My goal was to find, among 11 crystals that contain tin, one whose minimum direct gap comes to 1.30 eV within 0.02 eV. I ran PBE0 calculations in PySCF 2.15.1 for one candidate at a time. The atomic positions and cells were taken from a prior r2SCAN relaxation.

For guidance I used the known mean atomic mass of each candidate, given in this table.

| candidate | mean atomic mass (u) |
|---|---|
| SiGe2Sn (Cm) | 73.01 |
| SnPb3Te4 (P4/mmm) | 156.34 |
| SiSn (P-6m2) | 73.40 |
| SnTe (rock salt) | 123.16 |
| SiSn (wurtzite) | 73.40 |
| KSnI3 (cubic perovskite) | 107.70 |
| Si3Sn (P3m1) | 50.74 |
| Si5Sn (P3m1) | 43.19 |
| Si7Sn (Amm2) | 39.41 |
| SnPb3S4 (Cmmm) | 108.57 |
| SnPbO3 (cubic perovskite) | 74.78 |

I chose with one rule in mind: for crystals that contain tin, earlier results show the mean atomic mass and the minimum direct gap mostly move in opposite directions, so a higher mean atomic mass points to a smaller minimum direct gap. For SnPbO3, my first calculation, I got 4.47 eV. The result exceeded the target, and a candidate with a higher mean atomic mass was chosen, SnPb3Te4 at 156.34 u. This gave 1.29 eV. So this is the crystal I was looking for, and I stopped after two runs.